Which isotropic strain brings the pressure of WC (P-6m2) to -15.0 GPa within 2.0 GPa? Runs with PBE in the unnamed plane-wave code answer this. We can only run the calculations at -3, -2.5, -2, -1.5, -1, -0.5, +0.5, +1, +1.5, +2, +2.5 and +3 %.

At -3 %, the first run gives 42.8 GPa. So far the result is too high. We know that compressing the lattice raises the pressure. This points to -1 %, which gives 12.4 GPa.

A linear estimate from the last two runs points to about +0.80 %. We run the nearest setting, +1 %, and get -10.8 GPa. The linear estimate is about +1.36 %. We use +1.5 %, the nearest setting, and obtain -15.7 GPa. This lies within the tolerance of the target. The search took four runs.